Among 15 crystals of space group R3, which one has a band gap close to 3.44 eV? We accept anything within 0.20 eV. Each run is an LDA calculation in CP2K 2026.2. Before these calculations, the crystal structures had been relaxed. The method for that was PBE. The mean atomic mass is available for all candidates. Here are the values:

| candidate | mean atomic mass (u) |
|---|---|
| ZrTiZn2O6 | 36.58 |
| TiMn3O6 | 30.87 |
| ScAlGa2O6 | 30.74 |
| Sc2AlGaO6 | 28.26 |
| Y2ScAlO6 | 34.57 |
| Mg4Ti2SiGeO12 | 24.28 |
| AlGaIn2O6 | 42.23 |
| Al5In4Ni6 | 63.09 |
| AlFe2BiO6 | 44.36 |
| Cr3FeSi4 | 40.52 |
| FeCu3Si4 | 44.85 |
| AlGaO3 | 28.94 |
| Si3Ge3N8 | 29.59 |
| Mg2TiGeO6 | 26.51 |
| AlNi2SbO6 | 36.21 |

Among crystals of space group R3, earlier results link the two properties. A higher mean atomic mass mostly comes with a smaller band gap. That guides the next choice.

The search begins with Al5In4Ni6. Its band gap is 0.00 eV.

Too low. We move to AlFe2BiO6, whose mean atomic mass is lower at 44.36 u. That gives 0.60 eV.

The value is below the target. Next comes a crystal with a lower mean atomic mass: Sc2AlGaO6, at 28.26 u. Its result is 4.34 eV.

Fit a line through the two latest results. It suggests a mean atomic mass of roughly 32.13 u. Among the rest, TiMn3O6 is closest with 30.87 u. That gives 0.38 eV.

The last two results define a straight line. That line reaches the target near a mean atomic mass of 28.85 u. So we take AlGaO3, at 28.94 u, and get 3.52 eV.

That is close enough to the target. This crystal is the one, and it took five runs to find.